Selecting from crystals that contain bismuth by maximum atomic spin moment

One candidate at a time, calculations with r2SCAN in the unnamed plane-wave code determine the maximum atomic spin moment until one of 13 crystals that contain bismuth gives 3.684 μB within 0.200 μB. The table below lists the mean nearest-neighbour distance for each candidate, taken from earlier calculations.

<table>
<tr><th>candidate</th><th>mean nearest-neighbour distance (Å)</th></tr>
<tr><td>LaGdPt2Bi2 (P-4m2)</td><td>2.9501</td></tr>
<tr><td>GdPtBi (half-Heusler)</td><td>2.9205</td></tr>
<tr><td>LaGd3Pt4Bi4 (P-43m)</td><td>2.9240</td></tr>
<tr><td>CrBiO3 (R32)</td><td>2.0817</td></tr>
<tr><td>SrTiBi2O6 (P4/mmm)</td><td>2.3108</td></tr>
<tr><td>RuBiO3 (cubic perovskite)</td><td>2.1397</td></tr>
<tr><td>Eu3BiP (P-6m2)</td><td>2.9844</td></tr>
<tr><td>Gd4BiSbC4 (P4/mmm)</td><td>2.6062</td></tr>
<tr><td>CrBiO3 (R3c)</td><td>2.0484</td></tr>
<tr><td>Ba2Mn2Bi2O (P6_3/mmc)</td><td>2.5931</td></tr>
<tr><td>DyPtBi (half-Heusler)</td><td>2.9080</td></tr>
<tr><td>Sr2FeBiO6 (Fm-3m)</td><td>2.1679</td></tr>
<tr><td>LaMnBiO (P4/nmm)</td><td>2.6125</td></tr>
</table>

Among crystals that contain bismuth, a larger mean nearest-neighbour distance mostly goes with a larger maximum atomic spin moment, according to earlier results. The search uses this to choose candidates.

A calculation for CrBiO3 (R3c), the first candidate, gives a maximum atomic spin moment of 2.508 μB. The value is too low, so Sr2FeBiO6, with a larger mean nearest-neighbour distance of 2.1679 Å, comes next and gives 3.850 μB. This matches the target of 3.684 μB, and the search ends after two runs.